Screening crystals of space group Imm2 for a target minimum direct gap

The question is which of 11 crystals of space group Imm2 has a minimum direct gap of 0.32 eV, within 0.07 eV. I answer it by calculating the candidates one after another with PBEsol in VASP. The table below gives the volume per atom of each candidate, as known from earlier calculations.

```
candidate,volume per atom (Å³)
Al2Ga3As5,22.8
ZrHfSnPbO6,14.1
Al2GaIn2P5,22.2
BeCd2SeS2,21.7
Sc3AlN4,12.4
Al2Ga2InSb5,30.0
CaSi6N8,11.8
BaSrPdO3,16.1
MgZnCdO3,13.2
Ga3Sb2As5,26.5
GaIn2SbP2,26.2
```

For crystals of space group Imm2, the minimum direct gap is mostly smaller where the volume per atom is larger, according to earlier results. This guided my choice. The first calculation, for ZrHfSnPbO6, gives 2.02 eV. The value is above the target. I therefore chose Ga3Sb2As5, with its larger volume per atom of 26.5 Å³, and got 0.86 eV. Above target, so the next candidate is Al2Ga2InSb5, with a larger volume per atom of 30.0 Å³. It gives 0.29 eV. With this result, I have found the crystal I was looking for, after three runs.